### Identifying, among crystals of three elements, a crystal with a given longitudinal speed of sound

The question is which of 11 crystals of three elements has a longitudinal speed of sound of 3.856 km/s, within 0.200 km/s. The longitudinal speed of sound is calculated with PET-MAD-S 1.6 in UPET, one candidate at a time.

Each candidate's mean atomic mass, which is known in advance, appears in the following table.

```
candidate        mean atomic mass (u)
HfTeF2 (P4/mmm)                    86
K4CdSb2 (R-3m)                     73
Sc3PbC (Pm-3m)                     71
Ti4C3N (Pm-3m)                     30
NbMoAs4 (Cm)                       81
NbSi2C3 (P3m1)                     31
GaCuTe2 (I-42d)                    97
Ge2SnN4 (Pm)                       46
Ca4AlBi (P4mm)                     66
AlCu2Ru (P-3m1)                    64
TiPt3Si4 (Pm)                      93
```

For crystals of three elements, earlier calculations indicate that the longitudinal speed of sound is mostly lower where the mean atomic mass is higher. The search made use of this.

Starting with NbSi2C3, the calculation gives a longitudinal speed of sound of 8.956 km/s. The result lies above the target, and the search moves to a higher mean atomic mass. For NbMoAs4 (81 u) the calculation yields 5.450 km/s. As the value is above the target, GaCuTe2 is chosen next for its higher mean atomic mass of 97 u, and it gives 3.774 km/s. Its result meets the target of 3.856 km/s within the tolerance, which identifies it as the crystal sought.